Candidates: 12 crystals that contain zinc. Target band gap: 3.188 eV, within 0.060 eV. Method: PBEsol+D3(BJ) in GPAW 26.7.0, one candidate at a time. Before these calculations, each structure was relaxed with r2SCAN.

The mean atomic mass of all candidates is already at hand:

```
candidate              mean atomic mass (u)
Zn4Te2SeS (P-42m)                      78.5
ZnGaSbS (R3m)                          72.2
Zn2SeS (I-42d)                         60.4
LiZn3 (P6_3/mmc)                       50.8
Zn2TeSe (P3m1)                         84.3
Ba4ZnCu2HgO8 (I4/mmm)                  66.9
ZnSi2SnO6 (C2/c)                       33.6
ZnPb3 (P6_3/mmc)                      171.7
MgZn3O4 (Cm)                           35.6
ZnIn2SnO6 (R3)                         51.0
SrZn2N2 (P-3m1)                        49.3
LaZn3SiPb (P6_3/mmc)                   95.1
```

Among crystals that contain zinc, a higher mean atomic mass mostly goes with a smaller band gap. Earlier results show this. The choice of candidate follows it. Candidate one is Zn2TeSe. Result: 0.425 eV. The result falls short of the target. So the search moves to a lower mean atomic mass, picking ZnSi2SnO6 (33.6 u). The result is 3.189 eV. This crystal fits the requirement. No further candidates are needed.